# Screening crystals of space group C2/m by band gap

The search asks which of 13 crystals of space group C2/m has a band gap of 1.242 eV, within 0.100 eV. The band gap is calculated with WC in Quantum ESPRESSO, one candidate at a time. The calculations start from crystal structures that had previously been relaxed with PBEsol. The known mean atomic masses of the candidates are given in the table that follows.

```json
[
  {"candidate": "Bi", "mean atomic mass (u)": 208.98},
  {"candidate": "Sc3In2N5", "mean atomic mass (u)": 43.45},
  {"candidate": "Li2InBiS4", "mean atomic mass (u)": 58.24},
  {"candidate": "Sc5Al2N7", "mean atomic mass (u)": 26.91},
  {"candidate": "TiNb2VSe8", "mean atomic mass (u)": 76.37},
  {"candidate": "ZrHf5N6", "mean atomic mass (u)": 88.98},
  {"candidate": "ZrTiN2", "mean atomic mass (u)": 41.78},
  {"candidate": "Bi4INO4", "mean atomic mass (u)": 104.08},
  {"candidate": "Na3Li3Br2Cl4", "mean atomic mass (u)": 32.62},
  {"candidate": "Ba2LaNbO6", "mean atomic mass (u)": 60.25},
  {"candidate": "Sr2SiCN4", "mean atomic mass (u)": 33.92},
  {"candidate": "AlFeBi2O6", "mean atomic mass (u)": 59.68},
  {"candidate": "ZrTiO4", "mean atomic mass (u)": 33.85}
]
```

The choice of candidates followed a trend seen in earlier results for crystals of space group C2/m, where a higher mean atomic mass mostly comes with a smaller band gap. The search starts with Na3Li3Br2Cl4, whose band gap comes out at 4.791 eV. Being above the target, this calls for a higher mean atomic mass. The next candidate is therefore Bi4INO4, whose mean atomic mass of 104.08 u leads to 0.308 eV. The last two results, joined by a straight line, point to a mean atomic mass of about 89.19 u. Since ZrHf5N6 comes nearest among those left, with 88.98 u, it is calculated next and gives 0.000 eV. With ZrHf5N6, the result moved the wrong way despite the rule of thumb, so other factors besides the mean atomic mass play a part. The search is continued. Being below the target, this calls for a lower mean atomic mass. The next candidate is therefore Sc3In2N5, whose mean atomic mass of 43.45 u leads to 1.569 eV. A linear estimate from the last two results suggests a mean atomic mass of about 52.94 u. Among the crystals not yet calculated, Li2InBiS4 is the closest, at 58.24 u, and its result is 1.280 eV. This crystal is therefore the one the search was looking for, found after five runs.